Searching crystals that contain aluminium for a target minimum direct gap

Among 11 crystals that contain aluminium, we are looking for a minimum direct gap of 4.202 eV, within 0.100 eV, calculating one candidate after another with mBJ in VASP 6.6.1. The crystal structures were relaxed beforehand with PBEsol. For guidance we have the mean atomic mass of all candidates, as follows:

| candidate | structure | mean atomic mass (u) |
|---|---|---|
| Al2GaInN4 | P3m1 | 36.82 |
| YAl2InN4 | P3m1 | 39.21 |
| Sc3AlGaN5 | Cm | 30.16 |
| AlGa3Sb4 | Pmm2 | 90.40 |
| Al2InAsP2 | I-4m2 | 50.94 |
| YScAl2O6 | I-42m | 28.38 |
| AlInSe3 | R-3c | 75.74 |
| ScAl2InO6 | Imm2 | 30.97 |
| AlInP2 | P-4m2 | 50.94 |
| Al3GaSb4 | Amm2 | 79.71 |
| Al2In2SbP3 | Cmm2 | 62.29 |

In earlier results for crystals that contain aluminium, those with a higher mean atomic mass have tended to show a smaller minimum direct gap, and we use that to choose the next candidate. First up is Al2GaInN4, with a minimum direct gap of 2.111 eV. To bring the value up to the target, we chose a crystal with a lower mean atomic mass, namely YScAl2O6 at 28.38 u. The result is 4.168 eV. This is the one we were looking for, found after two runs.